We want the band gap of BeS2 (Cccm) to come to 0.983 eV, give or take 0.006 eV, and we look for the biaxial strain in the (001) plane that does this. Each run is a PBEsol calculation in VASP. The available settings are 0, +1.5, +3 and +4.5 %, and no others can be used for a run.

The first run, at 0 %, gives 1.095 eV.

The first run used a setting at one end of the range, and its value came out too high. That leaves only settings on one side, so the next run uses +1.5 %, which gives 1.045 eV.

A linear estimate from the last two runs puts the target near +3.4 %. We run at +3 %, the closest available setting, and get 1.004 eV.

The direction was right, the step too short. At +4.5 %, further on, the result is 0.981 eV.

This is close enough to 0.983 eV, so the search is complete after four runs.

If we interpolate between the runs, the value of exactly 0.983 eV falls at about +4.37 %.